A formation energy of -1.9546 eV/atom, to within 0.0900 eV/atom, is sought among 11 crystals that contain tantalum. Each candidate in turn is calculated with r2SCAN in GPAW.

For every candidate, the mean atomic mass is known in advance:

```
candidate	mean atomic mass (u)
YTaPb2O6 (Pmm2)	78.0
Ba2TaRuO6 (P4/mmm)	65.3
Ta4Nb2AsPC4 (Cm)	88.6
Ta2Nb3VN6 (P3m1)	64.6
TaNb3C4 (Imm2)	63.5
TaSe4 (P4/mcc)	99.4
TiTaSiGe (Pmm2)	82.4
ZrTa5C6 (C2/m)	89.0
TaW (Cmme)	182.4
TaIrO4 (Pmn2_1)	72.9
TaInO4 (Cmc2_1)	60.0
```

In earlier results for crystals that contain tantalum, a higher formation energy was mostly found where the mean atomic mass was higher. This relation, limited to crystals that contain tantalum, is used to select candidates. For TaW, the first candidate, the formation energy comes out at -0.0389 eV/atom. This is too high, so the next candidate has a lower mean atomic mass: TaSe4, with 99.4 u. It gives -0.5591 eV/atom. The value is too high. A crystal with a lower mean atomic mass is taken next, TaInO4 (60.0 u), and gives -2.4781 eV/atom. A linear estimate based on the last two results puts the required mean atomic mass at about 70.7 u. The nearest candidate left is TaIrO4, with 72.9 u, and the calculation gives -1.9752 eV/atom. This is the crystal sought, as its value is close enough to -1.9546 eV/atom.